This entry looks for the pressure at which Mg (hcp) has a Fermi velocity of 9.914 ×10⁵ m/s, within 0.008 ×10⁵ m/s. The runs use PW91 in GPAW 26.7.0. Only 0, 1.5, 3 and 6 GPa can be used as settings.

At 1.5 GPa, the first result is 9.931 ×10⁵ m/s.

Too high. A single run cannot show the direction, so 3 GPa is tried next. It gives 9.892 ×10⁵ m/s.

The target of 9.914 ×10⁵ m/s is bracketed by 1.5 GPa and 3 GPa. These are adjacent settings. Neither result lies within the tolerance. 1.5 GPa gives the closest value, 9.931 ×10⁵ m/s. On a straight line between the two, the target is reached at about 2.2 GPa.